This section follows a search for the biaxial strain in the (001) plane that gives Ge3SnSe2S2 (Pm) a density of 4.677 g/cm³, within 0.008 g/cm³, the density being calculated with rVV10 in the unnamed plane-wave code. The calculations, however, can be carried out only at the settings 0, +0.8, +1.6 and +2.4 %, and the answer must therefore be sought among these values.

Starting at +1.6 %, one obtains 4.623 g/cm³.

It is known that stretching a crystal usually lowers its density. With the current value too low, this fixes the side on which the search must continue, and the run with +0.8 % returned 4.677 g/cm³. With this value inside the tolerance, the search comes to an end.